Searching films that contain bromine for a given electron affinity

There are 13 films that contain bromine to choose from. We look for one with an electron affinity of 5.26 eV, within 0.10 eV, calculating one candidate at a time with PBE in Quantum ESPRESSO. The table below lists the band gap of each candidate, as known from earlier calculations.

```
candidate        crystal structure                    film  band gap (eV)
TiBrCl(100)                 P4/nmm                   4.6 Å            0.3
Rb2BrCl(110)                P4/mmm                  14.5 Å            3.9
La2Br3Cl3(0001)                  –  9 Å, Br at the surface            3.3
CuTe2Br(010)                P2_1/c                   7.2 Å            0.2
Na3BrCl2(11-20)              P-6m2                   6.0 Å            4.0
TlBr(001)                rock salt                  10.2 Å            2.6
CuAgBr2(11-20)                P3m1                   8.3 Å            1.3
K2BrCl(11-20)                 R-3m                   6.9 Å            3.8
PbSbBrO2(100)                 I4mm                   5.9 Å            1.1
Hg2PBr(11-20)                  R3m                   4.3 Å            2.0
Li4BrCl3(11-20)               R-3m                   7.4 Å            4.7
SrBiBrO2(100)                 Cmcm                   8.8 Å            1.3
K3BrCl2(001)                  Immm                  13.8 Å            4.2
```

Among films that contain bromine, a larger band gap has in earlier results mostly gone together with a smaller electron affinity. The search draws on this tendency. Starting with Na3BrCl2(11-20), we obtain 2.24 eV. The next candidate, CuTe2Br(010), has a smaller band gap of 0.2 eV, since the last result was too low. It gives 5.19 eV. This meets the target of 5.26 eV within the tolerance. The crystal sought has been found after two runs.